The aim is to find the pressure that brings the basal-plane lattice thermal conductivity at 300 K of ZnCdSe2 (P-4m2) to 5.2 W/(m K), within 0.2 W/(m K). We answer this with PBEsol in VASP. The available settings are limited to 0, 2, 4 and 6 GPa.

The first run, at 0 GPa, gives 7.4 W/(m K). Since the first run starts from the edge of the range and gives too high a value, the search can only move one way. The run with 2 GPa follows and gives 6.5 W/(m K).

From a straight line through the two most recent runs, the target lies at roughly 4.9 GPa. At 4 GPa, the closest available setting, we find 5.3 W/(m K). This lies within the tolerance of the target, and the search ends here.

The next table records the complete sequence of runs described in this section, in the order in which we made them.

```
pressure (GPa)  basal-plane lattice thermal conductivity at 300 K (W/(m K))
0                                                                       7.4
2                                                                       6.5
4                                                                       5.3
```